This search varies the biaxial strain in the (001) plane for WAsI (Pm). The target is a density of 9.715 g/cm³, give or take 0.030 g/cm³. The calculations use r2SCAN+D3(BJ) in VASP. The settings available for runs are -4.5, -3, -1.5 and 0 %, and no others.

A run at 0 % comes first. It gives 9.064 g/cm³.

So far the result is too low. Since stretching a crystal usually lowers its density, the next run uses -3 %. The result is 9.505 g/cm³.

A straight line through the last two runs reaches the target at about -4.4 %. The nearest available setting is -4.5 %. It gives 9.729 g/cm³.

That is within the tolerance. The search ends at -4.5 %, with 9.729 g/cm³, after three runs.

The table below lists all runs in the order they were made.

\begin{tabular}{lr}
\hline
strain (\%) & density (g/cm³) \\
\hline
0 & 9.064 \\
-3 & 9.505 \\
-4.5 & 9.729 \\
\hline
\end{tabular}